Target: a volume per atom of 8.0 Å³ for InN (wurtzite), within 0.4 Å³. The setting varied is share of In replaced by B, and the volume per atom is calculated with PBEsol using Quantum ESPRESSO. Runs are available only at 0, 33.3, 66.7, 83.3 and 100 %.

Run 1 was made at 33.3 % and gave 11.3 Å³. Too high. With only one point the direction is unclear, so 83.3 % was tried next, giving 7.1 Å³.

On a linear estimate the target lies at about 73 %. Running at the nearest available setting, 66.7 %, yields 8.1 Å³. That is within tolerance of the target, so the search stops here.